For CaSiO3 (cubic perovskite), the strain along [001] under uniaxial stress is varied until the band gap is 4.11 eV within 0.01 eV. All runs use PBEsol in VASP. The settings open to calculation are -4.5, -3, -1.5 and 0 %, and no others.

At 0 % the result is 3.86 eV. The result of the first run, made at an end of the range, is too low. Only settings on one side are left, and −3 % comes next, giving 4.02 eV. The last two runs, joined by a straight line, put the target at about −4.7 %. The run at −4.5 %, nearest available, gives 4.11 eV. This is within the tolerance. The search is complete after three runs.